### Finding the biaxial strain in the (001) plane that gives TiO2 (I4_1/amd) a chosen electronic permittivity

Our task is to find the biaxial strain in the (001) plane that brings the electronic permittivity of TiO2 (I4_1/amd) to 6.655, within 0.007. Each trial is a calculation with PBEsol, run in Quantum ESPRESSO. The choice is restricted. Runs are possible at -3, -2, -1 and 0 %, and not at values in between.

Our first run is at -2 %. It yields 6.568. That is too low. One run does not show which way to go, so a second run follows at -3 %. It gives 6.515. Drawing a straight line through the last two results, we expect the target near -0.4 %. We run at 0 %, the closest setting available, and obtain 6.660. That is close enough to 6.655, and we can stop here.

All runs mentioned above are shown in the table below. Their order follows the order of the work.

| strain (%) | electronic relative permittivity |
|---|---|
| -2 | 6.568 |
| -3 | 6.515 |
| 0 | 6.660 |